Finding the biaxial strain in its plane at which MoSe2 (single layer) reaches a target film height

To answer at which biaxial strain in its plane the film height of MoSe2 (single layer) reaches 3.72 Å within 0.01 Å, runs with PBE in VASP are carried out. Within this work, runs are possible at -1.5, 0, +1.5 and +3 % and at no other settings.

At 0 %, the first run yields 3.75 Å. This is too high, and a single run does not show which way to go, so a second run is made at -1.5 %. It gives 3.77 Å.

The last step went the wrong way, so the next run is at +1.5 %, on the other side. It gives 3.72 Å. This is within the tolerance, so the search ends here.